This section shows how to search a set of 10 crystals that contain strontium for a formation energy of -3.33 eV/atom, within 0.10 eV/atom. The formation energy of each candidate is calculated in turn with PBEsol in GPAW 26.7.0.

The table below lists the mean nearest-neighbour distance of each candidate, as known from earlier calculations.

| candidate | mean nearest-neighbour distance (Å) |
|---|---|
| SrInAs (P3m1) | 2.8737 |
| SrHfS3 (P4mm) | 2.5628 |
| SrPbPBr (Pmm2) | 2.8085 |
| SrMgSe2 (P4/mmm) | 2.9524 |
| BaSrZr2O6 (R3m) | 2.2083 |
| Sr2PdO3 (Immm) | 2.1601 |
| Sr2TlCdHg4 (R-3m) | 3.1754 |
| SrHgCl3 (R3c) | 2.8693 |
| Sr2Ca2SiGe (Pmn2_1) | 3.0938 |
| SrSnF4 (R-3m) | 2.4955 |

Among crystals that contain strontium, a larger mean nearest-neighbour distance has mostly gone together with a higher formation energy in earlier results. This helps us decide which candidate to try next. We begin with SrHgCl3. Its formation energy comes out as -1.57 eV/atom. We are above the target, so we look for a smaller mean nearest-neighbour distance. The choice falls on BaSrZr2O6, with 2.2083 Å, which gives -3.36 eV/atom. Its value matches the target of -3.33 eV/atom within the tolerance, so this crystal is the one we sought.